The aim is to find the biaxial strain in the (0001) plane at which GaIn3Cd2O8 (R-3m) has an in-plane stress of −2.3 GPa to within 0.4 GPa, using MACE-MPA-0 in MACE 0.3.16. The settings open to us are limited to -1.6, -0.8, +0.8 and +1.6 %.

The run at −1.6 % comes out at −4.1 GPa. The current value is too low. As more stretching needs more tensile stress, +0.8 % is the sensible next step, and it gives 1.9 GPa. Linearly, the target should lie near −0.88 %. The closest setting available is −0.8 %, and it gives −2.0 GPa. That falls within the tolerance, which ends the search after three runs.